The task is to find which of 13 crystals of three elements has an elastic constant C33 of 78.0 GPa, within 10.0 GPa. The elastic constant C33 is computed with PET-OMat-S+D3(BJ) in UPET, one candidate at a time.

Previous calculations provide the volume per atom for every candidate:

```
candidate  structure  volume per atom (Å³)
LiInTe2          R3m                  31.7
Ga5AsP4          I-4                  20.7
MgSiP2         I-42d                  20.4
InAlN2          P3m1                  13.0
ZnSiN2           R3m                  10.5
HgCdSe2         P3m1                  29.2
Zn3HgS4         P3m1                  20.9
Zn2BrCl3        P3m1                  22.2
CdHg3I8        P-42m                  40.2
TiPbBr6           R3                  32.0
ZrHfS4         P-3m1                  21.7
Ga2TeSe       P6_3mc                  27.2
Zn6TeS5         P31m                  20.8
```

Among crystals of three elements, a larger volume per atom has mostly gone with a lower elastic constant C33 in earlier results, and this guides which candidate to try next.

Run 1: InAlN2, giving 329.7 GPa.

To bring the value down toward the target, we try a larger volume per atom. TiPbBr6, at 32.0 Å³, gives 20.3 GPa.

According to a straight line through the two most recent results, the target corresponds to a volume per atom of about 28.5 Å³. The candidate closest to this value is HgCdSe2, with 29.2 Å³, and it produces 80.3 GPa.

This is close enough to the target, and the search among the candidates ends here after three runs.